Calculations with PET-OMat-S in UPET are used to identify, among 14 crystals of space group Pm-3m, a crystal with a Young's modulus of 97 GPa, within 10 GPa. Candidates are taken one at a time. The volume per atom of each candidate, known from earlier calculations, is listed in the following table.

| candidate | volume per atom (Å³) |
|---|---|
| Sc3SnC | 18.651 |
| YSc3N | 20.133 |
| Ba4SeS3 | 34.604 |
| La3InB | 30.304 |
| InFe3C | 11.422 |
| Ta3MoC4 | 11.028 |
| La3AlGe | 37.533 |
| Hg3PbS4 | 22.904 |
| FeNi3O4 | 9.739 |
| Ti4C3N | 10.029 |
| CoW15 | 15.911 |
| Ca3SiN | 22.204 |
| Cr3GaN | 11.207 |
| Cr4C3N | 8.538 |

Earlier results for crystals of space group Pm-3m show that a larger volume per atom mostly goes with a lower Young's modulus. This tendency guided the choice of candidates. For the first candidate, Sc3SnC, the Young's modulus comes out as 189 GPa. The result lies above the target, so Hg3PbS4, whose volume per atom is larger at 22.904 Å³, is calculated next. It yields 58 GPa. From the last two results, a linear estimate gives a volume per atom of roughly 21.638 Å³. The nearest remaining candidate, Ca3SiN, has 22.204 Å³ and gives 96 GPa. Ca3SiN meets the target with 96 GPa, after three runs.